**Finding the crystal among crystals of space group P6_3/mmc that contain bismuth with the wanted volume per atom**

Among 10 crystals of space group P6_3/mmc that contain bismuth, we are looking for a volume per atom of 33.8 Å³, within 1.0 Å³, calculating one candidate after another with PET-MAD-S 1.6 in UPET. The mean atomic mass is already known for every candidate and is listed below.

| candidate | mean atomic mass (u) |
|---|---|
| LiBeBi | 74.98 |
| Ti3Bi | 88.15 |
| Cs3Bi | 151.93 |
| NaBi3 | 162.48 |
| BiTe | 168.29 |
| K3Bi | 81.57 |
| ScBiO3 | 60.39 |
| Rb3Bi | 116.35 |
| Na3Bi | 69.49 |
| SrAgBi | 134.82 |

For crystals of space group P6_3/mmc that contain bismuth, past results suggest that a larger volume per atom usually comes with a higher mean atomic mass. We pick candidates with that in mind.

Our first calculation, for K3Bi, gives 43.5 Å³.

The result is above the target, so the next pick has a lower mean atomic mass. That is ScBiO3, with 60.39 u, and it gives 15.3 Å³.

The straight line through the last two results reaches the target at a mean atomic mass of about 74.28 u, so LiBeBi, with 74.98 u, is next. It comes out at 20.9 Å³.

After three runs, we have not found the crystal we were looking for. The results and the search rule point to a mean atomic mass between 74.98 u and 81.57 u, aiming at 33.8 Å³, yet no candidate left to try has a value there. Of everything computed, K3Bi came closest with 43.5 Å³.